Which of 9 crystals of space group C2 has a minimum direct gap of 3.4 eV, within 0.2 eV? We calculate the minimum direct gap for one candidate at a time, with LDA in Quantum ESPRESSO. The table below lists the mean nearest-neighbour distance of every candidate, taken from earlier calculations.

| candidate | mean nearest-neighbour distance (Å) |
|---|---|
| Si3SnO8 | 1.6411 |
| Si3GeO8 | 1.6229 |
| SnSiO4 | 1.6893 |
| Si3Ge3N8 | 1.7518 |
| Si11C | 2.1473 |
| TiSi3O8 | 1.6251 |
| HfSiO4 | 1.6795 |
| Si11Sn | 2.3488 |
| Si11Ge | 2.3374 |

We can use a trend from earlier results: in crystals of space group C2, a larger mean nearest-neighbour distance usually comes with a smaller minimum direct gap.

The first candidate is Si11Sn, with a minimum direct gap of 0.5 eV. The result is below the target, so we move to a smaller mean nearest-neighbour distance. The crystal SnSiO4, at 1.6893 Å, gives 3.1 eV. That is too low, so the next crystal should have a smaller mean nearest-neighbour distance: Si3SnO8, with 1.6411 Å. It gives 3.5 eV. This crystal meets the target within the tolerance, and the search ends after three runs.